# NdTaO4 (P2/c) with the biaxial strain in the (010) plane varied to match a required mean nearest-neighbour distance

We wanted to find the biaxial strain in the (010) plane at which the mean nearest-neighbour distance of NdTaO4 (P2/c) came to 1.997 Å, within 0.001 Å, and answered this with PBEsol calculations in VASP 6.6.1. The available settings were -2, -1, 0, +1 and +2 %, and no calculations were made between or beyond them.

The search started with a run at +1 %, which gave 2.004 Å. Given a value that was too high, and given that stretching a crystal usually moves its atoms apart, the search moved to 0 %. The calculation returned 1.997 Å. The result was close enough to 1.997 Å, within the tolerance, and the search stopped here.